Task: pick out, from 11 crystals of three elements, one with a maximum zone-centre phonon frequency without LO shift of 412.48 cm⁻¹ (within 20.00 cm⁻¹). The maximum zone-centre phonon frequency without LO shift comes from PBEsol runs in GPAW, one crystal per run. The mean atomic mass of each candidate is known in advance. Here it is.

```
candidate     structure  mean atomic mass (u)
RbMgSb           P4/nmm                  77.2
TiAl2Pt            P3m1                  74.2
K2PtBr4          P4/mmm                  84.7
Lu3TlC            Pm-3m                 148.3
Ca4Sb2O          I4/mmm                  60.0
CrPtTe4           P-3m1                 126.2
KBiF4              R-3m                  54.0
InBP2              P3m1                  46.9
ZnHgAs     half-Heusler                 113.6
NbVC2             P-6m2                  42.0
KTlI2             P-3m1                 124.3
```

Earlier results for crystals of three elements show a pattern. Those with a higher mean atomic mass mostly have a lower maximum zone-centre phonon frequency without LO shift. This guides our choice. The first candidate is TiAl2Pt. Its maximum zone-centre phonon frequency without LO shift comes out at 340.02 cm⁻¹. The value falls short. We choose Ca4Sb2O next, since its mean atomic mass, 60.0 u, is lower. It gives 348.62 cm⁻¹. A lower mean atomic mass should bring the value up. So we try InBP2, at 46.9 u. The result is 702.62 cm⁻¹. The last two results, joined by a straight line, point to a mean atomic mass of roughly 57.6 u. Next: KBiF4 (54.0 u), result 421.65 cm⁻¹. This crystal meets the target of 412.48 cm⁻¹. The search is complete.